A target minimum direct gap among crystals of two elements

Calculations with B3LYP in VASP are run on 10 crystals of two elements in turn. The aim is a minimum direct gap of 2.295 eV. The tolerance is 0.300 eV. Structure relaxation was done in a separate step with r2SCAN+D3(BJ). The table below gives the known mean atomic mass of each candidate.

| candidate | structure | mean atomic mass (u) |
|---|---|---|
| RuS2 | Pa-3 | 55.1 |
| SiF4 | C2/c | 20.8 |
| GeF4 | C2/c | 29.7 |
| CBr4 | C2/c | 66.3 |
| Te2C | Pa-3 | 89.1 |
| CCl4 | C2/c | 30.8 |
| CF4 | C2/c | 17.6 |
| CI4 | C2/c | 103.9 |
| RuS2 | Pnnm | 55.1 |
| SnF4 | C2/c | 38.9 |

The choice of candidates is guided by earlier results for crystals of two elements. In these, the minimum direct gap is mostly smaller when the mean atomic mass is higher.

Candidate one is GeF4. It yields 8.225 eV. The result lies above the target. The search moves to a higher mean atomic mass. The next candidate is Te2C, with 89.1 u. It yields 2.371 eV. This is the crystal the search was looking for. It was found after two runs.